We search 12 films with (110) faces that contain oxygen for a crystal with a band gap of 4.465 eV, accepting deviations up to 0.200 eV. Each candidate is calculated separately with LDA in VASP. The table below gives, for each candidate, the mean nearest-neighbour distance obtained in earlier calculations.

```
candidate      crystal structure                     film  mean nearest-neighbour distance (Å)
MgZnO2(110)               P4/mmm                   10.5 Å                                2.088
HfTi2N2O(110)               I4mm                    6.5 Å                                2.054
HfSiO4(110)             I4_1/amd                    4.6 Å                                1.719
Sc2Si2O7(110)               C2/m                   10.1 Å                                1.702
Ti4SO7(110)                    –   13 Å, S at the surface                                1.931
Si2N2O(110)               Cmc2_1                   14.0 Å                                1.652
HfO2(110)                 rutile                   13.5 Å                                1.992
Cd3CuO4(110)                   –  14 Å, Cu at the surface                                2.051
GaPO4(110)                C222_1                    4.8 Å                                1.588
Ti4SeO7(110)                   –  13 Å, Se at the surface                                1.946
SrO(110)               rock salt                    9.0 Å                                2.428
ZrHfO4(110)               I4_1/a                    3.5 Å                                1.971
```

Earlier results for films with (110) faces that contain oxygen show that those with a larger mean nearest-neighbour distance mostly have a smaller band gap, and this guides the choice of the next candidate.

The search starts with Cd3CuO4(110), whose band gap is calculated to be 0.000 eV.

This is too low, so the next candidate should have a smaller mean nearest-neighbour distance. We choose GaPO4(110), whose mean nearest-neighbour distance is 1.588 Å, and obtain 4.372 eV.

The crystal therefore matches the target within the tolerance and is the one the search was looking for.